### The strain along [0001] under uniaxial stress needed for a chosen volume per atom in CrFeO3 (R-3)

Target: a volume per atom of 9.595 Å³ for CrFeO3 (R-3), with a tolerance of 0.009 Å³. We vary the strain along [0001] under uniaxial stress and calculate each case with rigid-ion Morse in LAMMPS. The settings we can actually compute are -2.4, -1.2, 0, +1.2 and +2.4 %, and no others.

At −1.2 % the result is 9.620 Å³. The value so far is too high. Since stretching a crystal usually gives it more volume, the next setting to try is −2.4 %, and it gives 9.573 Å³. The target 9.595 Å³ falls between the results for −2.4 % and −1.2 %, which sit next to each other in the list of settings. Both miss the tolerance. The best we can do is −2.4 %, with 9.573 Å³. Interpolating linearly, the target would be hit at about −1.8 %.